### Target lattice parameter a for SnO2 (rutile), varying the share of O replaced by Ge

The question is at which share of O replaced by Ge the lattice parameter a of SnO2 (rutile) comes to 5.1939 Å, within 0.0500 Å. It is settled by PBEsol calculations run in VASP 6.6.1. The settings open to us are limited to 0, 6.25, 12.5 and 25 %.

At 25 % the result is 5.7488 Å. Result too high at the extreme setting used first. Only one side is left to try, starting with 12.5 %: 5.1783 Å. This is within the tolerance, so the search ends. Between the runs, exactly 5.1939 Å corresponds to about 12.84 %.